Question: at which strain along [001] under uniaxial stress does the volume per atom of SrTiO3 (cubic perovskite) reach 11.759 Å³, within 0.009 Å³? Answered by calculations with PBEsol in VASP. The admissible settings are -3, -2, -1 and 0 %, and no others.

First run, at -3 %: 11.639 Å³. It is known that stretching a crystal usually gives it more volume. With the value too low, the search moves to -1 %, which gives 11.763 Å³. This is close enough to the target, and the search ends here after two runs.